Searching among crystals that contain barium for a given maximum zone-centre phonon frequency without LO shift

Calculations with PBEsol in the unnamed code are used to find which of 10 crystals that contain barium reaches a maximum zone-centre phonon frequency without LO shift of 847 cm⁻¹, within 30 cm⁻¹. We go through the candidates one by one. We start from what is known. The following table lists the mean atomic mass of each candidate.

```
candidate       structure  mean atomic mass (u)
BaMg3Nb2Al2O12       I4mm                    32
BaAuSi2Ge            I4mm                    93
Ba3ZrHf2O9          P-3m1                    67
BaZnPdSb2          P4/nmm                   111
BaAg2O2          I4_1/amd                    77
BaZr2PbO6           I-42m                    62
BaHfZn2            P4/mmm                   112
BaZrAl2O6          P4/mmm                    38
BaPIO2               Cmcm                    65
Ba2VMnO6           P4/mmm                    48
```

A trend from earlier results guides the choice. Among crystals that contain barium, those whose mean atomic mass is higher mostly have a maximum zone-centre phonon frequency without LO shift that is lower. We begin with BaZr2PbO6. Its maximum zone-centre phonon frequency without LO shift comes out as 781 cm⁻¹. The value is below the target. We therefore choose Ba2VMnO6, which has a lower mean atomic mass of 48 u, and obtain 513 cm⁻¹. For Ba2VMnO6 the value went the wrong way, although the rule of thumb said otherwise. The mean atomic mass alone does not decide the outcome, and we continue. We are below the target, so the next crystal should have a lower mean atomic mass. BaMg3Nb2Al2O12 fits, with 32 u, and gives 942 cm⁻¹. From the last two points, a straight line gives a mean atomic mass of about 36 u for the target. We pick BaZrAl2O6, whose mean atomic mass of 38 u is nearest, and obtain 848 cm⁻¹. BaZrAl2O6 meets the target with 848 cm⁻¹. The search ends after four runs.